For MgZnO2 (P3m1), the biaxial strain in the (10-10) plane was sought at which the strain normal to the plane equalled 1.34 % to within 0.20 %. The runs used rigid-ion Morse in LAMMPS 22 Jul 2025. The workflow allowed runs at -2, -1, +1 and +2 % and at no other settings.

Starting at -2 %, the calculated value was 2.50 %. At this point the result was too high. It is known that a crystal that is stretched in a plane usually gets thinner across it. The search therefore moved to -1 %, which gave 1.24 %. This value was accepted as within the tolerance, which ended the search.